### Search among films that contain bismuth for a specified ionisation energy

Among 12 films that contain bismuth, a crystal with an ionisation energy of 4.68 eV ± 0.09 eV is sought. Candidates are calculated one after another using VASP at the LAK level. These calculations start from structures relaxed with a different method, PBEsol.

Earlier calculations provide the band gap for every candidate, as shown below.

| candidate | crystal structure | film | band gap (eV) |
|---|---|---|---|
| BiSb(11-20) | R3m | 11.1 Å | 0.2 |
| Na2YBiS4(11-20) | – | 8 Å, Y at the surface | 3.2 |
| MgTiBi2O6(11-20) | R-3 | 11.3 Å | 2.4 |
| BaAgBi(11-20) | P6_3/mmc | 9.8 Å | 0.4 |
| B3BiSbAs(11-20) | P3m1 | 7.3 Å | 0.5 |
| Na3Bi(0001) | P6_3/mmc | 19.3 Å | 0.2 |
| AgBi2S3Cl(010) | P2_1/m | 4.0 Å | 1.9 |
| Al3BiAs2(100) | I-4m2 | 8.3 Å | 0.7 |
| NaBiS2(11-20) | – | 8 Å, Bi at the surface | 2.2 |
| BiAsO4(001) | I4_1/a | 5.8 Å | 3.3 |
| Na2BiSbS4(11-20) | – | 8 Å, Sb at the surface | 2.2 |
| BiSbTe2Se(010) | Cm | 4.2 Å | 1.5 |

In earlier results for films that contain bismuth, the band gap and the ionisation energy mostly rise together: a larger band gap goes with a higher ionisation energy. This trend is used in selecting the next candidate.

Starting with MgTiBi2O6(11-20), a value of 5.90 eV was obtained. Since the value was above the target, BiSbTe2Se(010) was tried next, with a smaller band gap of 1.5 eV. The result was 4.93 eV. To bring the value down, the search moved to a smaller band gap: Al3BiAs2(100), with 0.7 eV, gave 4.70 eV. With this result inside the tolerance, the search among the crystals was concluded after three runs.